Target: a density of 3.276 g/cm³, within 0.070 g/cm³, among 10 crystals of space group P1. Method: MACE-MPA-0+D3(BJ) in MACE 0.3.16, one candidate per run.

As a guide, the mean atomic mass of each candidate, already known, is listed in the following table.

| candidate | mean atomic mass (u) |
|---|---|
| In2CdSe3S | 87.3 |
| AlIn2Se3 | 82.3 |
| ZrHfTi6O16 | 33.9 |
| HfSiGe2N4O2 | 44.0 |
| Al5GaIn2O12 | 31.3 |
| SiGe3N4O2 | 33.4 |
| Ca2Al7GaO14 | 23.4 |
| YScSiGeO7 | 31.5 |
| ZrTiSi2N4O2 | 28.3 |
| Al4Ga2Sb3AsP2 | 62.5 |

Among crystals of space group P1, a higher mean atomic mass has mostly gone together with a higher density in earlier results. The search uses this as a guide.

We start with ZrHfTi6O16. Its density comes out as 4.572 g/cm³.

The value is too high, so the search turns to a lower mean atomic mass: ZrTiSi2N4O2, at 28.3 u, gives 3.292 g/cm³.

The result matches the target of 3.276 g/cm³ within the tolerance, and this crystal is the one sought. The search ends after two runs.